Among 14 crystals that contain oxygen, I searched for one with a volume per atom of 14.333 Å³, within 0.300 Å³. The calculations used SevenNet-l3i5+D3(BJ) in SevenNet 0.13.0, one candidate per run. The mean atomic mass is already known for each candidate. Here it is:

```
candidate           mean atomic mass (u)
TiGe3O8 (Immm)                     32.81
BaSrTiSnO6 (I-4)                   48.75
TiSiO4 (R-3m)                      23.32
Al3InO6 (R-3)                      29.18
CaSnO3 (I4/mcm)                    41.36
GdY3Sc4O12 (Pm)                    39.79
NaSrHfNbO6 (F-43m)                 47.80
ZnP2O6 (C2/c)                      24.81
Ba2ZrHfO6 (P4/mmm)                 64.04
NaLiCO3 (P6_3/mmc)                 14.99
LaBiO3 (R3c)                       79.18
SiGeO4 (P2_1/c)                    27.45
Sc2ZrPbO6 (R32)                    48.43
ZrHfO4 (P2/c)                      55.62
```

For crystals that contain oxygen, earlier results link the two properties. Those with a higher mean atomic mass mostly have a larger volume per atom. I picked candidates on that basis.

The search began with NaSrHfNbO6. That gives 13.367 Å³.

That is too low. So the next candidate has a higher mean atomic mass: ZrHfO4, at 55.62 u. It gives 14.326 Å³.

This is the one. The search among the crystals stops here.